This section looks at the volume per atom of GaCuO2 (R-3m). We look for the strain along [0001] under uniaxial stress where it equals 11.52 Å³, within 0.01 Å³. All runs use MACE-MPA-0 in MACE 0.3.16. Only the following settings are possible for the runs: -0.8, 0, +0.8 and +1.6 %.

We start at -0.8 %. The result is 11.45 Å³.

It is known that stretching a crystal usually gives it more volume. The current value is too low, so the next setting was +0.8 %. This run gave 11.52 Å³. This result is within the tolerance. The search took two runs in total.